**Screening films with (11-20) faces for a target ionisation energy**

Which of 8 films with (11-20) faces has an ionisation energy of 5.10 eV, within 0.06 eV? The candidates are calculated one by one with revPBE+D3(BJ) in VASP. All values refer to crystal structures that had been relaxed with PBEsol in an earlier step. The band gap of each candidate is known from earlier calculations and is listed below.

| candidate | crystal structure | film | band gap (eV) |
|---|---|---|---|
| Al4SbAsP2(11-20) | R3m | 8.0 Å | 0.9 |
| Ca2BrCl3(11-20) | P-6m2 | 4.7 Å | 4.8 |
| GaInN2(11-20) | P3m1 | 10.1 Å | 0.8 |
| Li2AlAuAs2(11-20) | R3m | 8.5 Å | 0.6 |
| KHgSb(11-20) | P6_3/mmc | 9.6 Å | 0.8 |
| CaLiGaAs2(11-20) | P3m1 | 8.3 Å | 0.7 |
| GaInP2(11-20) | P3m1 | 8.0 Å | 1.7 |
| AlAuTe2(11-20) | R3m | 4.5 Å | 2.0 |

In earlier results for films with (11-20) faces, the band gap and the ionisation energy mostly rise together: a larger band gap goes with a higher ionisation energy. This is used to select candidates.

The search begins with Li2AlAuAs2(11-20), which gives 3.95 eV.

This is too low, so a crystal with a larger band gap is taken next: AlAuTe2(11-20), whose band gap is 2.0 eV. It gives 5.37 eV.

A straight line through the last two results puts the target at a band gap of about 1.7 eV. GaInP2(11-20) comes nearest among those left, at 1.7 eV. It gives 5.34 eV.

Since the value is too high, a candidate with a smaller band gap follows, namely Al4SbAsP2(11-20) with 0.9 eV. The calculation gives 5.09 eV.

The search is complete, since this crystal meets the target, 5.10 eV.